## Screening crystals of four elements by bulk modulus

Among 11 crystals of four elements, which one reaches a bulk modulus of 25.24 GPa within 5.00 GPa? The bulk modulus is calculated for a single candidate at a time, using AM05 in VASP.

The table below gives the mean nearest-neighbour distance for each candidate, as obtained in earlier calculations.

```
candidate           mean nearest-neighbour distance (Å)
Cs2YAgCl6 (Fm-3m)                                 2.863
Mg2ZrTiO6 (P4/mmm)                                2.104
NaLi2AgSe2 (P-4m2)                                2.717
ScGaCu2O4 (P-3m1)                                 1.885
Cd2PbSe2S (P-3m1)                                 2.825
Ca3Ag3AsP2 (P-62m)                                2.740
Cs2YAgI6 (Fm-3m)                                  3.250
Mg2AlCuSe4 (I-42m)                                2.453
GaInCu2O4 (P-3m1)                                 1.901
Ba2TiSnO6 (Fm-3m)                                 2.163
Sr2TiPbO6 (P4/mmm)                                2.149
```

To choose the next candidate, we rely on a trend seen in earlier results for crystals of four elements: a larger mean nearest-neighbour distance mostly comes with a lower bulk modulus.

The first candidate is GaInCu2O4, and its bulk modulus comes out as 141.65 GPa. To bring the result down, we choose Cd2PbSe2S, whose mean nearest-neighbour distance is larger at 2.825 Å. The calculation gives 65.08 GPa. The result is above the target, so we pick a crystal with a larger mean nearest-neighbour distance. Cs2YAgI6, at 3.250 Å, gives 18.37 GPa. To bring the result up, we choose Cs2YAgCl6, whose mean nearest-neighbour distance is smaller at 2.863 Å. The calculation gives 24.88 GPa. This is the crystal we were looking for, and the search ends here.